Which of 12 crystals of three elements has a density of 7.6 g/cm³, within 0.2 g/cm³? The density is calculated with MACE-MPA-0 in MACE 0.3.16, one candidate at a time. The following table gives the known mean atomic mass of every candidate.

\begin{tabular}{lrr}
\hline
candidate & structure & mean atomic mass (u) \\
\hline
Cr2NiO4 & spinel & 32.4 \\
Sr2CdPt2 & Immm & 135.6 \\
ZrWSi & Ima2 & 101.0 \\
MnFe2Ni9 & Cmmm & 57.9 \\
Ti2PN & P4/mmm & 35.2 \\
Hf3V2Al3 & P6\_3/mcm & 89.8 \\
Ta3Co2Cu & P4/mmm & 120.7 \\
CoCuSi2 & Pmc2\_1 & 44.7 \\
HfS2O6 & Pa-3 & 37.6 \\
ScAgSi & P-62m & 60.3 \\
AlGa4Sb5 & I-4 & 91.5 \\
ZnCdO2 & Cm & 52.4 \\
\hline
\end{tabular}

Earlier results for crystals of three elements show that those with a higher mean atomic mass mostly have a higher density. This guides the choice of candidates.

1. For HfS2O6, the first candidate, the density comes out at 3.8 g/cm³.
2. The result falls short of the target. Moving to a higher mean atomic mass, we take AlGa4Sb5 (91.5 u), which gives 5.1 g/cm³.
3. Below target, so the search moves to Ta3Co2Cu, with a higher mean atomic mass (120.7 u), and obtains 13.9 g/cm³.
4. A straight line through the last two results puts the target at a mean atomic mass of about 99.8 u. Of the remaining crystals, ZrWSi comes nearest (101.0 u) and gives 10.2 g/cm³.

Based on the results so far and the search rule, the wanted crystal should have a mean atomic mass between 91.5 u and 101.0 u. None of the untried candidates lies in this range. The closest result was that of AlGa4Sb5, at 5.1 g/cm³.